The question taken up next concerns Al3Pt2 (P-3m1): which pressure gives it a volume per atom of 14.75 Å³, to within 0.07 Å³? It is settled by calculations with MEAM in LAMMPS 22 Jul 2025. Calculations are available at 0, 5, 10 and 20 GPa and at no other settings.

The search opens with a run at 0 GPa, which gives 16.23 Å³. It is known that pressure lowers the volume per atom. Given a value that is too high, the search turns to 10 GPa, where the result is 15.41 Å³. Drawing a straight line through the two latest points, one expects the target at roughly 18.0 GPa. At 20 GPa, the nearest setting available, the calculation gives 14.79 Å³. Since this falls within the tolerance, the search is complete.